Target: maximum zone-centre vibration frequency of Li2O (antifluorite) equal to 478.32 cm⁻¹ ± 20.00 cm⁻¹, varying the share of O replaced by Te. Method: PBEsol, run in VASP 6.6.1. Calculations are available only at the following settings: 0, 25, 75 and 100 %.

At 0 % the calculation yields 728.59 cm⁻¹. An extreme setting was used first and gave a value above the target. The search is thus confined to the settings on the opposite side, of which 25 % is taken next. It yields 715.54 cm⁻¹. The previous step did not go far enough, so the setting is moved on in the same direction, to 75 %. This gives 488.83 cm⁻¹. The deviation from 478.32 cm⁻¹ is within the tolerance. The search is complete after three runs.